## Finding the biaxial strain in the (001) plane that gives HfSi4GeN8 (Pm) a chosen density

The aim here is to find the biaxial strain in the (001) plane at which the density of HfSi4GeN8 (Pm) comes to 4.99 g/cm³, within 0.02 g/cm³. Each step is a PBEsol calculation run in the unnamed code. Since calculations could be done at -2.4, -1.2, 0, +1.2 and +2.4 % only, the question must be answered among these values.

The search opens with a run at 0 %, which gives 4.82 g/cm³.

-2.4 % is the next choice: the value is too low, and stretching a crystal usually lowers its density. It yields 4.99 g/cm³. This lies within the tolerance, so 4.99 g/cm³ counts as reached after two runs in total.